For AlGa3P4 (P3m1), the density depends on the strain along [0001] under uniaxial stress. Runs with PBEsol in VASP find the strain along [0001] under uniaxial stress that gives 3.656 g/cm³, within 0.005 g/cm³. Calculations can be done at -2, -1, 0, +1 and +2 % and at no other setting.

The search starts at -1 %. The result is 3.728 g/cm³.

The value so far is too high. Since stretching a crystal usually lowers its density, the next setting is +1 %. It gives 3.680 g/cm³.

A straight line through the last two runs reaches the target at about +2.0 %. The nearest available setting is +2 %. It gives 3.656 g/cm³.

This lies within the tolerance. The search is complete after three runs.